# Progress report: searching crystals of space group P2/m that contain platinum for a chosen transverse speed of sound

We are looking for a crystal among 10 crystals of space group P2/m that contain platinum whose transverse speed of sound is 2.3 km/s, to within 0.1 km/s. Each candidate is calculated with PET-OMat-S in UPET 0.3.1, one after the other.

For each candidate we already know the mean atomic mass, as shown below.

```
candidate    mean atomic mass (u)
CoNiPt                     104.24
FeNiPt2                    126.17
Co5Pt                       81.62
Fe5Ni3Pt2                   84.55
CdAuPdPt                   152.72
FeNiPdPt                   104.01
Co3Ni4Pt                    75.83
PdPtTe2S2                  103.47
Ag2Au2Pt                   160.95
Au3Pd2Pt2Rh                162.10
```

For crystals of space group P2/m that contain platinum, previous results suggest that the mean atomic mass and the transverse speed of sound tend to move in opposite directions: a higher mean atomic mass mostly means a lower transverse speed of sound. The search makes use of this. The search begins with Co5Pt, with a transverse speed of sound of 2.9 km/s. The result is above the target, which points to a crystal with a higher mean atomic mass. Next is CoNiPt (104.24 u), giving 2.6 km/s. A straight line through the last two results puts the target at a mean atomic mass of about 126.86 u. Of the remaining candidates, FeNiPt2 (126.17 u) comes nearest, and it gives 2.5 km/s. The target lies lower, so we went to a crystal with a higher mean atomic mass: CdAuPdPt, at 152.72 u, which gives 1.6 km/s. After four runs, we stop here without a suitable crystal. To meet the target of 2.3 km/s, the mean atomic mass should lie between 126.17 u and 152.72 u, as both our results and the search rule indicate. No remaining candidate has mean atomic mass in that interval. The closest we came was FeNiPt2, with 2.5 km/s.